Among 13 crystals that contain lithium, we seek one with a band gap of 2.958 eV within 0.100 eV. The calculations use PBEsol as implemented in CP2K, one candidate at a time. We used structures relaxed previously with PBE. The following table gives the known mean atomic mass for all candidates.

```
candidate            mean atomic mass (u)
Li3AuBr4 (I4/mmm)                    67.2
LiGaAg2 (Heusler)                    73.1
LiCo6P4 (P-6m2)                      44.0
SrLi8CdB4O12 (P2/m)                  18.9
Li4IrRuO6 (C2)                       34.8
LiBiO3 (R-3c)                        52.8
Li5In3O4 (Pm)                        36.9
Li3Ni2SbO6 (C2/c)                    29.7
LiInTe2 (I-42d)                      94.2
Li3Pt3Sn2 (Pmm2)                    105.4
SrLi8MgB4O12 (P2/m)                  15.5
LiAu7O4 (C2/m)                      120.8
Li6TeO6 (R-3)                        20.4
```

Earlier results for crystals that contain lithium show that a higher mean atomic mass mostly goes with a smaller band gap. This trend guides the choice of candidates. We start with LiAu7O4, which gives 0.265 eV. Since the value is below the target, we try LiBiO3, with a lower mean atomic mass of 52.8 u. This gives 0.515 eV. The result undershoots. A lower mean atomic mass should help, so we take SrLi8MgB4O12 (15.5 u). It returns 4.408 eV. Fitting a straight line to the last two results gives a mean atomic mass of about 29.4 u. Of the candidates left, Li3Ni2SbO6 lies closest with 29.7 u. The calculation returns 0.252 eV. The last two results define a straight line. It meets the target at a mean atomic mass of roughly 20.5 u. We take Li6TeO6 (20.4 u), the nearest candidate left, and obtain 2.946 eV. This crystal is therefore the one sought, and the search ends.